Biaxial strain in the (001) plane as a handle on the minimum direct gap of GeSnO4 (P2/c)

Here's a search for the biaxial strain in the (001) plane at which GeSnO4 (P2/c) has a minimum direct gap of 1.23 eV (tolerance 0.02 eV). All runs are PBE, done in GPAW. Only -2, -1, 0, +1 and +2 % are available as settings for the runs, so intermediate values can't be checked directly.

The first setting tried is +2 %, which gives 0.98 eV. Since the first run used an extreme setting and its value was too low, the search can only move one way from there. The next run, with +1 %, gave 1.11 eV. The linear estimate from the last two runs is about +0.1 %. I used the nearest available setting, 0 %, and got 1.23 eV. That's within the tolerance, so the search is done.

Here is the complete set of runs in the order they were made:

```
strain (%),minimum direct gap (eV)
2,0.98
1,1.11
0,1.23
```